**The minimum direct gap of crystals of three elements: selection of a crystal with the wanted value**

Among 12 crystals of three elements, one with a minimum direct gap of 2.46 eV within 0.10 eV is searched for. Each candidate is calculated in turn with PBE using Quantum ESPRESSO 7.5.

The table below lists the formation energy of every candidate, as obtained in earlier calculations.

```
candidate,structure,formation energy (eV/atom)
BaSr3F8,Pm-3m,-3.911
Mg2SnO4,spinel,-2.196
Si5GeN8,Pm,-0.905
Si5PbN8,I-4,-0.534
SnIBr,P4/nmm,-0.656
In2CdTe4,I-4,-0.379
CsNbO3,P4mm,-2.480
LuTaO4,P-4m2,-3.103
GaHO2,Pmn2_1,-1.507
SrTiO3,Amm2,-3.152
GaBiO3,I4/mcm,-1.361
HfSnO4,I4_1/amd,-2.289
```

The choice is guided by a trend seen in earlier results for crystals of three elements: as the formation energy rises, the minimum direct gap mostly falls.

The search starts with CsNbO3, for which 2.59 eV is obtained. Since the value is too high, HfSnO4 is calculated next for its higher formation energy of −2.289 eV/atom. The result is 2.49 eV. The crystal sought is thus identified after two runs.